### Finding the strain along [100] under uniaxial stress that gives Al4CdO7 (C2/c) the right volume per atom

The question is which strain along [100] under uniaxial stress gives Al4CdO7 (C2/c) a volume per atom of 12.25 Å³, within a tolerance of 0.01 Å³. Each step is a calculation with r2SCAN, carried out in VASP. Runs are available at -1.2, 0, +1.2 and +2.4 % and at no other settings.

The first run, at 0 %, gives 12.20 Å³.

So far the result is too low. Physics offers a guide here: stretching a crystal usually gives it more volume. Following that hint, the next run uses +1.2 % and yields 12.25 Å³. The result sits close enough to the target to count as a hit, and the search finishes after two runs.